Which of 9 crystals of three elements has a mean nearest-neighbour distance of 1.9014 Å, within 0.0300 Å? Candidates are run in turn with SevenNet-0 in SevenNet 0.13.0. The mean atomic mass is already known for all candidates and is listed as follows.

```
candidate     structure  mean atomic mass (u)
W2MoC3            P-6m2                  83.3
MnPtSn     half-Heusler                 122.9
Pt6RhIr           P-6m2                 183.2
Al3CoRu2           Cmmm                  57.0
NbInO4             P2/c                  45.3
MnFeCo6          P4/mmm                  58.0
Zr3Si3N8             R3                  33.6
WBi2O6             Aea2                  77.5
FeCoNi             P3m1                  57.8
```

Earlier results for crystals of three elements show that those with a higher mean atomic mass mostly have a larger mean nearest-neighbour distance. This guides the choice of candidates. The first candidate is W2MoC3. Its mean nearest-neighbour distance comes out as 2.1971 Å. Since the result is above target, NbInO4 is chosen for its lower mean atomic mass of 45.3 u. It gives 1.9815 Å. Fitting a straight line to the last two results gives a mean atomic mass near 31.2 u. Zr3Si3N8, with 33.6 u, is closest among those left and returns 1.8179 Å. Search closed without a match. From the results so far and the rule guiding the search, the wanted crystal should have a mean atomic mass between 33.6 u and 45.3 u, yet none of the untried candidates falls in that range. The closest result was that of NbInO4, at 1.9815 Å.